# Searching over biaxial strain in the (10-10) plane for a target volume per atom in ZnTe (wurtzite)

Our question: at what biaxial strain in the (10-10) plane does the volume per atom of ZnTe (wurtzite) reach 26.993 Å³, within 0.030 Å³? We answer it with bond-order calculations in LAMMPS. Our choice is limited to -2.4, -1.6, -0.8 and 0 %. Any other setting is outside what we can compute.

First try: 0 %. This gives 27.410 Å³. We are too high at the moment. Recall that stretching a crystal usually gives it more volume. This points us to -0.8 %, which gives 27.189 Å³.

A linear estimate from the last two runs puts the target near -1.51 %. We take the closest setting we have, -1.6 %. The result is 26.981 Å³. This is within the tolerance, and the search ends. In total we made three runs.